**Solution: tuning the minimum direct gap of In2SeS (P-6m2) through the biaxial strain in the (0001) plane**

Question: for which biaxial strain in the (0001) plane is the minimum direct gap of In2SeS (P-6m2) equal to 0.82 eV, within 0.03 eV? I settle it with calculations at the r2SCAN+D3(BJ) level in VASP 6.6.1. I can only carry out calculations at -1, 0, +1 and +2 % and at no other setting.

Starting at 0 %, I get 1.00 eV.

Too high. I need a second run to see which way to move, and at +1 % I obtain 0.81 eV.

This is within the tolerance, so the search ends here after two runs.

If I interpolate between the runs, the value 0.82 eV falls at about +0.95 %.